# Selection of a crystal with a target minimum direct gap from crystals of space group P3m1 that contain sulfur

Which of 13 crystals of space group P3m1 that contain sulfur has a minimum direct gap of 2.790 eV, within 0.080 eV? The candidates are calculated one by one with AM05 in SIESTA 5.4.2. The table below lists the candidates together with their mean atomic masses, which are already known.

```
candidate  mean atomic mass (u)
ZnCd2SeS2                 72.22
Zn4Se3S                   66.31
Zn2HgS3                   71.25
Zn4SeS3                   54.58
Mg6Se5S                   47.73
Zn2CdS3                   56.56
Mg4Se3S                   45.77
Cd6Se5S                   91.78
CdZnS2                    60.48
MgPbS2                    73.91
Zn6Se5S                   68.27
Cd4Se3S                   89.83
Cd2SeS                    83.96
```

For crystals of space group P3m1 that contain sulfur, earlier results indicate that the minimum direct gap is mostly smaller where the mean atomic mass is higher. The choice of the next candidate follows this.

1. The first crystal calculated is CdZnS2, with the result 1.574 eV.
2. As the value falls short of the target, the next candidate is chosen with a lower mean atomic mass. This is Mg4Se3S (45.77 u), which yields 2.760 eV.

For Mg4Se3S, the value of 2.760 eV falls within the tolerance, which concludes the search after two runs.